### Target maximum gap near the Fermi level among vanadium-doped crystals

Which of 11 vanadium-doped crystals has a maximum gap near the Fermi level of 1.485 eV within 0.040 eV is determined by PBE+D3(BJ) calculations in the unnamed plane-wave code, one candidate at a time.

The distance to the site's neighbours of each candidate is known from earlier calculations:

<table>
<tr><th>candidate</th><th>crystal structure</th><th>defect</th><th>mean distance to neighbours (Å)</th></tr>
<tr><td>W3MoS8</td><td>Imm2</td><td>V-doped, cell of 24 atoms</td><td>2.35</td></tr>
<tr><td>HfTiCl8</td><td>P2</td><td>V-doped, cell of 40 atoms</td><td>2.34</td></tr>
<tr><td>AsPO4</td><td>Pnma</td><td>V-doped, cell of 48 atoms</td><td>1.72</td></tr>
<tr><td>W2Mo2SeS7</td><td>Cm</td><td>V-doped, cell of 24 atoms</td><td>2.35</td></tr>
<tr><td>MoSeS</td><td>P-6m2</td><td>V-doped, cell of 24 atoms</td><td>2.36</td></tr>
<tr><td>WMo3Se3S5</td><td>Pm</td><td>V-doped, cell of 24 atoms</td><td>2.38</td></tr>
<tr><td>CrO3</td><td>Ama2</td><td>V-doped, cell of 32 atoms</td><td>1.73</td></tr>
<tr><td>WTeSe</td><td>Cm</td><td>V-doped, cell of 24 atoms</td><td>2.63</td></tr>
<tr><td>W2SeS3</td><td>P3m1</td><td>V-doped, +1% biaxial strain in the (0001) plane, cell of 24 atoms</td><td>2.37</td></tr>
<tr><td>W2Se3S</td><td>P3m1</td><td>V-doped, cell of 24 atoms</td><td>2.42</td></tr>
<tr><td>W4Te3S5</td><td>Cm</td><td>V-doped, cell of 24 atoms</td><td>2.42</td></tr>
</table>

Earlier results for vanadium-doped crystals show that those with a larger distance to the site's neighbours mostly have a smaller maximum gap near the Fermi level, which guides the choice.

We start with V-doped W2Se3S, which gives 0.634 eV. The result is too low. Next is V-doped HfTiCl8, whose distance to the site's neighbours is smaller (2.34 Å), giving 1.222 eV. This is too low, so a crystal with a smaller distance to the site's neighbours is next: V-doped CrO3, at 1.73 Å. It gives 1.461 eV. The result meets the target of 1.485 eV within tolerance, and the search ends with this crystal after three runs.